Finding the strain along [0001] under uniaxial stress that gives LiTi2SbS6 (R3) a chosen volume per atom

The aim was to find the strain along [0001] under uniaxial stress that brings the volume per atom of LiTi2SbS6 (R3) to 20.47 Å³, within 0.01 Å³. I calculated it with PBE in SIESTA 5.4.2. Calculations are possible at -0.75, 0, +0.75 and +1.5 % only, and at no other setting.

At 0 %, the first run gives 20.45 Å³. So far the value is too low. Since stretching a crystal usually gives it more volume, I moved to +1.5 %, which gives 20.56 Å³. With the target between the values at 0 % and +1.5 %, I chose +0.75 % for the next run. It gives 20.50 Å³. The target of 20.47 Å³ lies between the results for 0 % and +0.75 %, two neighbouring settings, but neither result is within the tolerance. The closer of the two is 0 %, with 20.45 Å³. A straight line between the two results reaches 20.47 Å³ at about +0.30 %.